I searched 10 sheets that contain tellurium for an effective electron mass of 0.136 mₑ, allowing 0.010 mₑ either way, calculating one candidate at a time with r2SCAN+D3(BJ) in VASP 6.6.1. Each candidate's minimum direct gap is known from earlier calculations and is given in the following table.

```
candidate,form,minimum direct gap (eV)
InSiTe3,single layer,1.174
InTe,3 layers,1.231
W2TeSe3,2 layers,1.418
W2TeS3,single layer,1.739
Bi2Te3,3 layers,0.813
W2TeSe2S,2 layers,0.823
HgPbTe2,single layer,0.744
AsPTe3,single layer,0.857
Sb2Te3,single layer,1.077
BiTeI,2 layers,1.655
```

The choice of candidates follows earlier results for sheets that contain tellurium: there, those whose minimum direct gap is larger mostly have an effective electron mass that is larger as well.

The first candidate was HgPbTe2. Its effective electron mass came out as 0.077 mₑ. That is too low, so I moved to a crystal with a larger minimum direct gap: AsPTe3, at 0.857 eV. It gave 0.130 mₑ. With this result within the tolerance, the search is over after two runs, and this is the crystal I was after.